For AlCo2Pb2 (P-3m1), the biaxial strain in the (0001) plane giving a volume per atom of 18.233 Å³ within 0.010 Å³ is sought by calculation (LDA, GPAW). Only the following settings are open for runs: -1, 0, +1 and +2 %.

The first calculation, at 0 %, yields 18.121 Å³. The value is too low. Stretching a crystal usually gives it more volume, so the search moves to +2 %, which gives 18.253 Å³. Target bracketed by 0 % and +2 %. Run at +1 % gives 18.203 Å³. Between +1 % and +2 % there is no further setting, and the target 18.233 Å³ lies between their results without either being within tolerance. Nearest result: 18.253 Å³, from +2 %. Estimated crossing by straight line: about +1.6 %.